The question for TaNbN2 (P-3m1) is which biaxial strain in the (11-20) plane puts its volume per atom at 10.552 Å³, allowing 0.020 Å³ either way. We find out with PBEsol calculations in GPAW. Calculations were possible only at -0.75, 0, +0.75 and +1.5 %.

The first run, at 0 %, gives 10.597 Å³.

The value so far is too high. Since stretching a crystal usually gives it more volume, the next setting should lie on the side that corrects this, so we try -0.75 %, which gives 10.509 Å³.

Neither -0.75 % nor 0 % brings the result within the tolerance, although the target of 10.552 Å³ lies between the two, and no setting sits between them. The best we can do is -0.75 %, which gives 10.509 Å³. Drawing a straight line between the two results, the target would be reached at about -0.38 %.